To determine at which biaxial strain in the (11-20) plane the strain normal to the plane of Zr2TlC (P6_3/mmc) comes to -0.67 % (within 0.20 %), we performed a series of PET-OMAD-S calculations with UPET. Runs can be carried out only at -3, -1.5, +1.5 and +3 %, with no intermediate settings.

We began at -1.5 %, which yields 0.85 %. So far the value is too high. It is known that a crystal that is stretched in a plane usually gets thinner across it, and the search therefore continues with +3 %, for which we obtain -1.52 %. From a straight line through the last two points, the target should lie at roughly +1.4 %. The run at +1.5 %, the nearest setting available, yields -0.81 %. With this result inside the tolerance, the search stops, having taken three runs in total.

All runs described above are summarised below, listed in the sequence in which they were performed.

```
strain (%)  normal strain (%)
-1.5                     0.85
3                       -1.52
1.5                     -0.81
```